To find the biaxial strain in the (0001) plane that gives Ni3TeO6 (R3) a strain normal to the plane of 1.8 % (within 0.2 %), I ran a series of PBEsol calculations in VASP. Of all the settings one might want, only -2, -1, +1 and +2 % can actually be computed.

The first run, at +2 %, gives −2.1 %. The value so far is too low. Since a crystal that is stretched in a plane usually gets thinner across it, the next setting to try is −1 %, which gives 1.1 %. From a straight line through the two most recent results, the target should be at about −1.7 %. The run at −2 %, as close as possible to that, gives 2.2 %. Between the neighbouring settings −2 % and −1 % the result passes through 1.8 %, but neither run lands within tolerance, so no setting qualifies. The nearest is −2 %, giving 2.2 %. A linear estimate between the two places the target near −1.6 %.